**Looking for the pressure that gives HgTe (zinc blende) the wanted shortest interatomic distance**

Task: tune the pressure until HgTe (zinc blende) has a shortest interatomic distance of 2.813 Å, within 0.003 Å. All runs are PBEsol in the unnamed code. The available settings are limited to -2, -1, 0, 0.3, 0.7, 1.5, 1.8, 3, 4.2, 5, 7.5, 9, 10, 18, 30, 45 and 60 GPa, and the answer must be sought among these.

Starting point 0 GPa, result 2.819 Å. With the value too high and knowing that pressure usually brings the atoms closer together, we step over to 0.3 GPa. That run gives 2.812 Å. This falls within the tolerance of the target, and the search ends after two runs.